# Target density among crystals of three elements

Goal: a density of 4.200 g/cm³, within 0.200 g/cm³, among 10 crystals of three elements. One candidate per run, calculated with PBEsol in the unnamed plane-wave code. Known mean atomic mass for all candidates:

```
candidate  structure  mean atomic mass (u)
Nb2V3Mo         R-3m                    72
AlGa2C2       I4/mmm                    38
CaPt6B2       P6/mmm                   137
MnNiSi      P6_3/mmc                    47
BaAlSi         P-6m2                    64
AlGaO3           R32                    29
MgFe2O4       spinel                    29
FeAl2O4       spinel                    25
GaAlAs2       P4/mmm                    62
Pb3Te2S       I4/mmm                   151
```

In earlier results on crystals of three elements, mean atomic masses and densities mostly rise together, a higher mean atomic mass going with a higher density. The search relies on this. Starting with AlGa2C2, the result is 5.293 g/cm³. Too high. A candidate with a lower mean atomic mass is next, FeAl2O4 (25 u), which gives 4.306 g/cm³. The crystal therefore meets the target 4.200 g/cm³, which completes the search.